At what biaxial strain in the (001) plane does ZnCd2Te2S (Imm2) have a minimum direct gap of 0.498 eV, within 0.008 eV? LDA runs in GPAW 26.7.0 are used to find out. The available settings are -2, -1, 0, +1 and +2 %, and nothing in between can be run.

Starting at 0 % yields 0.539 eV. Above target. A second run at -2 % is needed to see the direction, and it gives 0.455 eV. From the last two runs, a linear estimate gives roughly -1.0 %. -1 % is the nearest setting on offer, and it yields 0.498 eV. That is within the tolerance of the target, so the search ends.